I wanted to find the strain along [0001] under uniaxial stress at which the volume per atom of MgZnO2 (R-3m) reaches 9.61 Å³, within 0.01 Å³, using PET-OMat-S+D3(BJ) calculations in UPET. Calculations can be carried out at -2.25, -1.5, -0.75 and 0 % and at no other setting.

Starting point: 0 %, result 9.65 Å³. So far the result is too high. It is known that stretching a crystal usually gives it more volume. On that basis I continued with -0.75 %, which gave 9.61 Å³. The result lies within the tolerance of the target, so no further runs are needed.